Out of 10 crystals that contain aluminium, which one has a band gap of 4.838 eV within 0.200 eV? Candidates are calculated one at a time with revPBE in VASP 6.6.1 to answer this. The crystal structures were relaxed beforehand with PBEsol. The table below gives the mean atomic mass of each candidate, which is already available.

```json
[
  {"candidate": "GaAlAs2", "structure": "R3m", "mean atomic mass (u)": 61.64},
  {"candidate": "Al2AsP", "structure": "Ima2", "mean atomic mass (u)": 39.96},
  {"candidate": "LaAlSi2O7", "structure": "C2", "mean atomic mass (u)": 30.37},
  {"candidate": "NbAlO4", "structure": "P-4m2", "mean atomic mass (u)": 30.65},
  {"candidate": "YAl2Ge2", "structure": "P-3m1", "mean atomic mass (u)": 57.63},
  {"candidate": "Al2PbO4", "structure": "Ama2", "mean atomic mass (u)": 46.45},
  {"candidate": "AlGaO3", "structure": "R-3", "mean atomic mass (u)": 28.94},
  {"candidate": "Al2O3", "structure": "R-3c", "mean atomic mass (u)": 20.39},
  {"candidate": "ScAlN2", "structure": "P3m1", "mean atomic mass (u)": 24.99},
  {"candidate": "ZnAl2O4", "structure": "spinel", "mean atomic mass (u)": 26.19}
]
```

Since earlier results for crystals that contain aluminium show that a higher mean atomic mass mostly comes with a smaller band gap, that relation is used to decide which candidate to try.

The first candidate is Al2O3, and its band gap comes out at 6.173 eV.

Being too high, this calls for a candidate with a mean atomic mass that is higher. LaAlSi2O7, at 30.37 u, gives 4.845 eV.

Since this meets the target value 4.838 eV, the search is finished.